We want the strain along [110] under uniaxial stress at which GePbC2 (P-4m2) has a mean nearest-neighbour distance of 2.116 Å. A tolerance of 0.001 Å is allowed. The runs use PBE in VASP. Only -2, -1, 0, +1 and +2 % can be used as settings.

First run: 0 %. Result: 2.109 Å. The value so far is too low. Since stretching a crystal usually moves its atoms apart, the next setting is +2 %. It gives 2.116 Å. The tolerance is met, and no further run is needed.